To find which of 10 crystals with the rock-salt structure has an effective hole mass of 1.5 mₑ within 0.1 mₑ, I calculated the effective hole mass for one candidate at a time with PBE in VASP 6.6.1. Earlier calculations give the following minimum direct gaps for the candidates:

| candidate | minimum direct gap (eV) |
|---|---|
| SrSe | 2.80 |
| RbBr | 4.18 |
| SrTe | 2.49 |
| MgO | 4.49 |
| YbO | 3.62 |
| YbSe | 2.77 |
| MgS | 3.62 |
| AgCl | 2.91 |
| YbS | 2.90 |
| NaBr | 4.06 |

Among crystals with the rock-salt structure, a larger minimum direct gap has mostly gone together with a larger effective hole mass in earlier results, and we can use that to pick candidates.

1. First up is MgS, with an effective hole mass of 0.5 mₑ.
2. We are below the target, so I chose RbBr, which has a larger minimum direct gap (4.18 eV). The calculation gives 1.6 mₑ.

RbBr meets the target with 1.6 mₑ, after two runs.